### Adjusting strain along [100] under uniaxial stress to reach a set minimum direct gap for CaMgF4 (Cmmm)

The strain along [100] under uniaxial stress is sought at which CaMgF4 (Cmmm) has a minimum direct gap of 6.67 eV (tolerance 0.01 eV). Runs are done with PBE in VASP 6.6.1. No settings other than 0, +1.2, +2.4 and +3.6 % can be run.

The initial calculation is made at +1.2 % and returns 6.64 eV. The value falls short of the target. To establish which way to go, a run at +2.4 % follows. It gives 6.61 eV. The last two runs, joined by a straight line, point to roughly 0.0 %. Run at 0 %: 6.67 eV. That meets the target of 6.67 eV within the set tolerance, so no further runs are needed.

The following table records each of the runs above in the sequence in which they were made.

```
strain (%)  minimum direct gap (eV)
1.2                            6.64
2.4                            6.61
0                              6.67
```